### Locating the pressure at which Rb2BrF (P4/mbm) reaches a target band gap

The aim is to find the pressure that brings the band gap of Rb2BrF (P4/mbm) to 3.51 eV, within 0.05 eV. We answer this with LDA+SOC in FLEUR. We relax all crystal structures with PBE before these calculations. The available settings are limited to 0, 2, 4 and 8 GPa.

We start at 0 GPa and obtain 3.14 eV. Because the first run already sits at the end of the available range and its result is too low, the search continues on the one remaining side with 2 GPa, which yields 3.52 eV. This satisfies the tolerance, and the search concludes.